Target: an electron affinity of 3.74 eV ± 0.09 eV. Candidates: 10 films with (100) faces. Method: r2SCAN, GPAW, one candidate per run.

The candidates and their mean nearest-neighbour distance, as obtained in earlier calculations, are set out below.

| candidate | crystal structure | film | mean nearest-neighbour distance (Å) |
|---|---|---|---|
| Sc2GeTe4(100) | I-4m2 | 5.9 Å | 2.7711 |
| Ga2InSbAs2(100) | Imm2 | 4.2 Å | 2.4803 |
| BaCdAsF(100) | P4/nmm | 8.8 Å | 2.6238 |
| TaAs(100) | I4_1md | 3.5 Å | 2.5191 |
| HfO2(100) | P4_2/nmc | 8.8 Å | 2.0545 |
| Cd2TeSe(100) | P4/nmm | 4.2 Å | 2.6802 |
| HfSiSe(100) | P4/nmm | 7.2 Å | 2.6049 |
| AlIn2As3(100) | I-4m2 | 4.2 Å | 2.4991 |
| LiC(100) | Immm | 10.9 Å | 1.7189 |
| AlGa4As5(100) | Imm2 | 4.0 Å | 2.3931 |

For films with (100) faces, previous results show that the electron affinity is mostly larger where the mean nearest-neighbour distance is larger. The next candidate is chosen with this in mind. The calculation of HfSiSe(100), as first candidate, yields 4.59 eV. This is too high, so a crystal with a smaller mean nearest-neighbour distance is taken next: AlGa4As5(100), with 2.3931 Å. It gives 3.57 eV. Linear estimate from the last two results: a mean nearest-neighbour distance of about 2.4284 Å. The closest candidate left is Ga2InSbAs2(100), at 2.4803 Å, which gives 3.69 eV. This is the crystal that was sought, and the search ends.